Which of 8 crystals that contain oxygen has a transverse speed of sound of 3.8 km/s, within 0.1 km/s? The transverse speed of sound is calculated with rSCAN in VASP 6.6.1, one candidate at a time.

The following table gives the mean atomic mass, which is known in advance for all candidates:

| candidate | mean atomic mass (u) |
|---|---|
| MgO (rock salt) | 20.15 |
| CdO (rock salt) | 64.20 |
| GeO2 (rutile) | 34.88 |
| BaO (rock salt) | 76.66 |
| CaO (rock salt) | 28.04 |
| MgCdO2 (P4/mmm) | 42.18 |
| HfPbO3 (cubic perovskite) | 86.74 |
| SnO2 (rutile) | 50.24 |

For crystals that contain oxygen, the mean atomic mass and the transverse speed of sound mostly move in opposite directions in earlier results, with a higher mean atomic mass going with a lower transverse speed of sound. The choice below follows this. First, MgO is calculated, giving 6.2 km/s. Too high. A higher mean atomic mass is needed, so CdO (64.20 u) is next, giving 2.6 km/s. The last two results, joined by a straight line, point to a mean atomic mass of about 49.52 u. Of those left, SnO2 with 50.24 u is nearest. It yields 3.8 km/s. That is within the tolerance, so this crystal is the answer, found after three runs.